## Selecting among crystals of three elements by their minimum direct gap

Our target is a minimum direct gap of 3.1 eV, within 0.2 eV, among 9 crystals of three elements. Candidates are calculated one at a time with HSE06@PBE in GPAW. The geometries used throughout were relaxed beforehand with PBE, a different method from the one used for the properties. The mean atomic mass of each candidate is already available, as the following table shows.

| candidate | structure | mean atomic mass (u) |
|---|---|---|
| Zn4S3O | P-43m | 47 |
| NaAlH4 | I-4m2 | 9 |
| Al5InN6 | R3 | 28 |
| KBH4 | F-43m | 9 |
| Al3InP4 | P3m1 | 40 |
| CsP4F13 | I-4 | 28 |
| Ag2Si2O5 | P2 | 39 |
| Ga4AsP3 | P-43m | 56 |
| Sr2HfO4 | I4/mmm | 60 |

Among crystals of three elements, a higher mean atomic mass has mostly gone together with a smaller minimum direct gap in earlier results. This trend guides which candidate we try next.

First in line is Ga4AsP3. Its minimum direct gap is 1.9 eV.

Being below the target, this calls for a candidate with a lower mean atomic mass. Al3InP4, at 40 u, gives 2.4 eV.

The value lies below the target, so we move to Ag2Si2O5, whose lower mean atomic mass of 39 u should help. It gives 3.2 eV.

That result lies within the tolerance, which makes this crystal the one sought. The search took three runs in total.